Target: an electron affinity of 2.712 eV for AlN (P6_3/mmc), within 0.020 eV. Setting to vary: thickness of a film with (10-10) faces. Each value is calculated with HSE06@PBE in GPAW. Geometry: relaxed with PBE before the calculations shown here. Only 5.7, 8.6, 11.5 and 14.3 Å can be used as settings.

The first run is at 5.7 Å. It gives 2.944 eV. The first run used the setting at one end of the range, and its value came out too high. Only settings on one side remain, so 11.5 Å is next. It gives 2.602 eV. The target lies between the results at 5.7 Å and 11.5 Å. So the next run is at 8.6 Å, between the two. It gives 2.711 eV. This meets the target of 2.712 eV. The search took three runs.